Problem: at which biaxial strain in the (001) plane does the volume per atom of BeIBr (Ima2) reach 30.200 Å³, to within 0.070 Å³? We answer this with PET-MAD-S 1.6+D3(BJ) calculations in UPET 0.3.1. Keep in mind that calculations are available only at -3.6, -2.4, -1.2 and 0 %, so the answer has to be one of these settings.

Starting at 0 %, we find 30.742 Å³. So far the result is too high. Recall that stretching a crystal usually gives it more volume. Following that, we try -2.4 % next and obtain 29.776 Å³. From the last two runs, a linear estimate gives roughly -1.3 %. The closest available choice is -1.2 %, where we find 30.230 Å³. This is within the tolerance, so the search stops here.